The aim is to find, among 11 crystals of space group Amm2, one with an effective hole mass of 0.182 mₑ (tolerance 0.040 mₑ). Each candidate is calculated in turn with PBEsol in VASP.

Earlier calculations give the following band gaps for the candidates:

| candidate | band gap (eV) |
|---|---|
| ZrHfSn2Pb4O12 | 2.32 |
| Li4Si2PN3 | 0.53 |
| TiSnO3 | 1.18 |
| MgZnCd2S4 | 1.75 |
| Mg4H7F | 3.74 |
| B8SbAsP6 | 0.92 |
| NbGaPb2O6 | 2.03 |
| Al3InAs4 | 1.11 |
| Na3LiCr2O8 | 2.67 |
| Zn3CdTe4 | 0.90 |
| HfTiAl4O10 | 3.14 |

Earlier results for crystals of space group Amm2 show that those with a larger band gap mostly have a larger effective hole mass. That guides the choice here.

The first run, for ZrHfSn2Pb4O12, gives 0.631 mₑ. The result is too high. MgZnCd2S4, whose band gap is 1.75 eV and so smaller, gives 0.506 mₑ. Since the value is too high, a smaller band gap is needed. Al3InAs4, with 1.11 eV, gives 0.178 mₑ. This crystal meets the target within the tolerance. Total: three runs.